### Finding the biaxial strain in the (001) plane at which NaBiP2Se6 (P2_1) reaches a given volume per atom

The target is a volume per atom of 26.687 Å³ for NaBiP2Se6 (P2_1), within 0.030 Å³, and the setting to find is the biaxial strain in the (001) plane. The runs used PBE in GPAW 26.7.0. The available settings for runs are -1, -0.5, 0, +0.5 and +1 %, and no others.

Starting at -1 % gives 26.543 Å³. The value so far is too low. Since stretching a crystal usually gives it more volume, the next run was 0 %, which gave 26.820 Å³. Drawing a straight line through the last two results puts the target near -0.48 %. I ran the nearest setting, -0.5 %, and got 26.680 Å³. This meets the target of 26.687 Å³ within the tolerance, and the search stops after three runs.